The lattice parameter a of AlB2N3 (Cm) is to be brought to 4.6098 Å, within 0.0020 Å, by choosing the pressure. Each run is an r2SCAN+rVV10 calculation in VASP. Only 0, 3, 6 and 12 GPa may be used as settings for the runs.

Starting at 6 GPa, the calculation gives 4.6014 Å. So far the result is too low, and pressure usually shortens the lattice parameters. This points to 0 GPa, where we obtain 4.6190 Å. A straight line through the last two runs reaches the target at about 3.1 GPa. The nearest available setting is 3 GPa, which gives 4.6097 Å. This falls within the tolerance, which ends the search.